### Finding the biaxial strain in the (001) plane that sets the density of Mo4Se7S (Pm)

The goal is a density of 6.49 g/cm³ for Mo4Se7S (Pm), within 0.02 g/cm³. We vary the biaxial strain in the (001) plane and calculate with rev-vdW-DF2 in VASP. Calculations are available only at -1.5, -0.75, 0, +0.75 and +1.5 %.

At 0 %, the result is 6.64 g/cm³. The current result is too high. It is known that stretching a crystal usually lowers its density. The search therefore moves to +0.75 %, which gives 6.57 g/cm³. Drawing a straight line through the last two results points to about +1.61 %. At the nearest setting, +1.5 %, the result is 6.49 g/cm³. This value is close enough to 6.49 g/cm³. The search is complete after three runs.